Finding the strain along [0001] under uniaxial stress at which YScAlN3 (P3m1) reaches a target band gap

Calculations with LAK in VASP were used to determine the strain along [0001] under uniaxial stress at which YScAlN3 (P3m1) attains a band gap of 0.89 eV, within 0.01 eV. Only the settings -2, -1, 0, +1 and +2 % are accessible in the present set of runs.

Starting from 0 %, we obtain 0.95 eV. A second run at -2 %, made because the first value was too high and the direction not yet known, yields 0.90 eV. Since this result is within the tolerance, no further runs were needed. In total, the search took two runs.